A crystal of required band gap, sought among crystals of space group I-42m

Which of 8 crystals of space group I-42m has a band gap of 2.261 eV, within 0.070 eV? The band gap is calculated for one candidate at a time with mBJ in VASP 6.6.1. The crystal structures had previously been relaxed with r2SCAN.

The known mean atomic masses of the candidates are as follows.

```json
[
  {"candidate": "Zn2AlAgTe4", "mean atomic mass (u)": 97.00},
  {"candidate": "ZnAu2SiS4", "mean atomic mass (u)": 76.96},
  {"candidate": "ZnAu2SnS4", "mean atomic mass (u)": 88.28},
  {"candidate": "In3TlS4", "mean atomic mass (u)": 84.63},
  {"candidate": "YAlIn2N4", "mean atomic mass (u)": 50.19},
  {"candidate": "ZnAu2GeS4", "mean atomic mass (u)": 82.52},
  {"candidate": "HfZnCu2S4", "mean atomic mass (u)": 62.40},
  {"candidate": "LiLaTi2O6", "mean atomic mass (u)": 33.76}
]
```

The choice is guided by earlier results for crystals of space group I-42m, in which a higher mean atomic mass is mostly accompanied by a smaller band gap.

For In3TlS4, the first candidate, the band gap comes out at 0.685 eV. The result falls short of the target. The next candidate is therefore HfZnCu2S4, whose mean atomic mass is lower at 62.40 u, and it yields 1.652 eV. Drawing a straight line through the two latest results gives a mean atomic mass of roughly 48.40 u. YAlIn2N4, with 50.19 u, is nearest among those remaining and returns 2.236 eV. As the value meets the target of 2.261 eV within the tolerance, the search ends with this crystal.